This search asks at which share of Mn replaced by Re Mn3CdGe2 (P6/mmm) reaches a Young's modulus of 147.7 GPa, within 0.4 GPa. MACE with MACE-MPA-0 supplies the values. Only the settings 33.3, 50, 83.3 and 100 % are available for a run, and the search stays within them.

We start at 33.3 % and obtain 139.9 GPa.

The search starts at the end of the available range, but the value there is too low. As a result, every remaining candidate lies on one side, and 50 % comes next. It yields 145.5 GPa.

Still not far enough, so the search moves further to 83.3 %, which gives 147.8 GPa.

The result falls within the tolerance, which completes the search.

If we interpolate between the runs, we expect exactly 147.7 GPa at about 81.9 %.